Using PBEsol in VASP, we look for the pressure at which the density of IrWMoO9 (P4mm) equals 6.61 g/cm³ to within 0.01 g/cm³. Keep in mind that calculations are available only at 0, 3, 6 and 12 GPa, so the answer has to be one of these settings.

A first run at 0 GPa gives 6.30 g/cm³. So far the result is too low. Recall that pressure raises the density. Following that, we try 6 GPa next and obtain 6.45 g/cm³. A linear estimate from the last two points puts the target near 12.4 GPa. We take the closest setting, 12 GPa, and obtain 6.60 g/cm³. That is within the tolerance, which ends the search after three runs.